The aim is to find which of 11 crystals that contain manganese has a density of 5.986 g/cm³, within 0.200 g/cm³. The density is calculated for one candidate at a time, with PBE in VASP.

Each candidate's mean atomic mass is already available. The values are given below.

| candidate | structure | mean atomic mass (u) |
|---|---|---|
| Sc2MnFeO6 | R3 | 29.7 |
| Mn2PdRh | P4/mmm | 79.8 |
| MnRu3 | P4/mmm | 89.5 |
| MnCoO3 | R-3 | 32.4 |
| YMn6Ge4Sn2 | P-6m2 | 72.8 |
| MnSi2 | I4/mcm | 37.0 |
| Mn6Ga2CN | P4/mmm | 49.5 |
| MnRh2Ge | Heusler | 83.3 |
| MnAlNi6 | P4/mmm | 54.3 |
| MnInO3 | P6_3/mmc | 43.6 |
| MnCdO2 | Pmmm | 49.8 |

For crystals that contain manganese, earlier results link mean atomic mass and density. Those with a higher mean atomic mass mostly have a higher density. This relation guides the choice.

Beginning with Sc2MnFeO6, the calculated density is 4.512 g/cm³.

A result that is too low calls for a higher mean atomic mass. The candidate Mn6Ga2CN has 49.5 u. It yields 7.546 g/cm³.

Line through the last two results: mean atomic mass ≈ 39.3 u. Nearest candidate left is MnSi2 at 37.0 u. It gives 4.907 g/cm³.

A straight line through the last two results puts the target at a mean atomic mass of about 42.1 u. Of the crystals left, MnInO3 comes nearest (43.6 u) and gives 6.006 g/cm³.

With this result, the target of 5.986 g/cm³ is met within the tolerance. The crystal sought has thus been found.